The aim is to find the pressure that brings the band gap of TaAlO4 (P-4m2) to 3.163 eV with a tolerance of 0.008 eV. Calculations are carried out at the PW91 level in FLEUR. Structural relaxation was carried out beforehand at the PBE level. No settings other than 0, 4, 8, 12 and 16 GPa were included in the calculations.

At 0 GPa, the first run returns 3.043 eV. With the extreme setting yielding an insufficient value in the first run, the remaining candidates all lie on a single side. The subsequent calculation at 8 GPa returns 3.129 eV.

From a linear estimate through the last two points, the target should lie at roughly 11.2 GPa. At 12 GPa, the closest available setting, we obtain 3.167 eV. As this matches 3.163 eV within the tolerance, the procedure is complete after three runs.